How the biaxial strain in the (001) plane sets the strain normal to the plane of Ta6SiGe (Pm-3)

Here we want to know what biaxial strain in the (001) plane brings the strain normal to the plane of Ta6SiGe (Pm-3) to 1.93 %, within a tolerance of 0.20 %. Each step is a calculation with MACE-MPA-0 using MACE 0.3.16. In this tutorial, the only settings we can run are -2, -1, +1 and +2 %.

As a first run, we take +2 %. This gives -1.36 %. So far the value is too low. Since a crystal that is stretched in a plane usually gets thinner across it, the next setting should lie on the side this points to, so we try +1 %. It gives -0.73 %. Right direction, not far enough. So the next setting is -1 %, and the result is 0.86 %. A straight line through the last two runs reaches the target at about -2.3 %. The nearest available setting is -2 %, which gives 1.85 %. Here the result matches the target of 1.93 % within the tolerance, and the search ends.

The table below lists every run described above, in the order in which it was made.

| strain (%) | normal strain (%) |
|---|---|
| 2 | -1.36 |
| 1 | -0.73 |
| -1 | 0.86 |
| -2 | 1.85 |